## Minimum direct gap of KNa2Sb (Heusler) as a function of biaxial strain in the (001) plane

We look for the biaxial strain in the (001) plane at which KNa2Sb (Heusler) has a minimum direct gap of 0.53 eV. A deviation of up to 0.01 eV is accepted. Each run is an LDA calculation with Elk 10.4.9. All calculations start from structures relaxed with PBEsol. Only the settings -1.6, -0.8, 0, +0.8 and +1.6 % are available for runs.

The first run, at 0 %, gives 0.64 eV. This is too high. One run does not show which way to go, so we try +1.6 % next. It gives 0.53 eV. This matches 0.53 eV within the tolerance. No further runs are needed.